Among 16 crystals that contain indium, the one with an estimated Vickers hardness of 2.9 GPa, within 0.1 GPa, is sought. Candidates are calculated one after another with MACE-MPA-0, using MACE.

Values of formation energy from earlier calculations are available for all candidates and are given below.

```
candidate      structure  formation energy (eV/atom)
Al3In2As3P2         Imm2                       −0.41
In5As4P            I-4m2                       −0.24
GaIn2As2P             Cm                       −0.28
Al2In2SbP3            Pm                       −0.26
AlInP2               R3m                       −0.40
Al8In2Sb4AsP5         Cm                       −0.33
In4SbP2N             R3m                        0.04
InBAsP                Pm                        0.09
GaIn5As4N2            P1                       −0.10
In3AsP2            I-4m2                       −0.24
In3AsP2             P3m1                       −0.23
InB3N4             P-43m                       −0.14
AlIn2P2N              Pm                       −0.23
In6As5N             P3m1                       −0.09
In4As3P               Pm                       −0.25
Al3In2Sb4As         Imm2                       −0.17
```

Earlier results for crystals that contain indium show that a higher formation energy mostly goes with a lower estimated Vickers hardness. This tendency guided the choice of candidates. In5As4P is calculated first and gives 3.3 GPa. The value exceeds the target. The next candidate therefore has a higher formation energy: In3AsP2 (P3m1), at −0.23 eV/atom, which gives 3.9 GPa. The result for In3AsP2 (P3m1) moved away from the target, contrary to the rule of thumb, so the formation energy does not alone determine the outcome. The search continues. Since the result is too high, Al3In2Sb4As is chosen next for its higher formation energy of −0.17 eV/atom. Its calculated value is 3.4 GPa. A straight line through the last two results puts the target at a formation energy of about −0.11 eV/atom. Of the remaining candidates, GaIn5As4N2 comes nearest, with −0.10 eV/atom, and gives 4.0 GPa. Contrary to the rule of thumb, GaIn5As4N2 gives a value further from the target. The formation energy is therefore not the sole factor, and the search goes on. Since the result is too high, In4SbP2N is chosen next for its higher formation energy of 0.04 eV/atom. Its calculated value is 2.9 GPa. The calculation for In4SbP2N gives 2.9 GPa, within the tolerance of the target. In total, five runs were made.